Searching over the pressure for a target band gap in Zr2Fe2AsI (R3m)

We wish to determine the pressure that brings the band gap of Zr2Fe2AsI (R3m) to 0.709 eV, to within 0.020 eV. The calculations are made in VASP 6.6.1 with G0W0@PBE. Before these calculations were made, the structures were relaxed with PBE. The calculations can be carried out only at the following settings: 0, 2.5, 5 and 10 GPa.

A first calculation is made at 2.5 GPa. The result is 0.386 eV. We are below the target, and from one result we cannot yet tell the direction. We therefore calculate at 0 GPa as well, with the result 0.244 eV.

If we draw a straight line through the last two runs, it meets the target at roughly 8.2 GPa. We therefore take the nearest available setting, 10 GPa, and obtain 0.717 eV. This is within the tolerance of the target, so the search ends here after three runs.